This search looks for the pressure at which KScHf2O6 (Amm2) has a band gap of 3.39 eV, within 0.01 eV. Each run uses AM05 in SIESTA. The crystal structures were relaxed with r2SCAN before these calculations. Runs are available only at 0, 2.5, 5 and 10 GPa.

The first setting is 0 GPa. It gives 3.36 eV.

The starting setting was the most extreme one available. Its value fell short of the target. Settings on the far side do not exist, so the search moved the other way. With 2.5 GPa, the value is 3.39 eV.

No further runs are needed. The tolerance is met.